For IClO (R-3), the question is what biaxial strain in the (11-20) plane gives a density of 4.020 g/cm³, within 0.004 g/cm³. Runs at different settings were calculated in CP2K 2026.2 with LDA. It should be kept in mind that runs are possible only at -0.8, 0, +0.8 and +1.6 %.

Starting at 0 %, the calculated value is 4.078 g/cm³. Because stretching a crystal usually lowers its density, and the value at this point is too high, it makes sense to move to +1.6 %. This run gave 4.020 g/cm³. With this value inside the tolerance, the search is finished.